### Finding the shear strain between [001] and [100] that gives SrTi2PbO6 (Pmm2) a chosen mean nearest-neighbour distance

For SrTi2PbO6 (Pmm2) we are looking for the shear strain between [001] and [100] that gives a mean nearest-neighbour distance of 2.012 Å, with a tolerance of 0.001 Å. The calculations use PBEsol in the unnamed plane-wave code. Keep in mind that runs are possible only at 0, +1.5, +3 and +4.5 %, and at no other setting.

First we try 0 %. The result is 2.021 Å. Since the first run sat at one end of the range and its value was already too high, there is only one direction left to go. So we move to +3 %, which gives 2.006 Å.

If we draw a straight line through the last two points, it hits the target near +1.8 %. So we run at +1.5 %, the closest available setting, and get 2.012 Å. That is within the tolerance of the target, so the search ends here.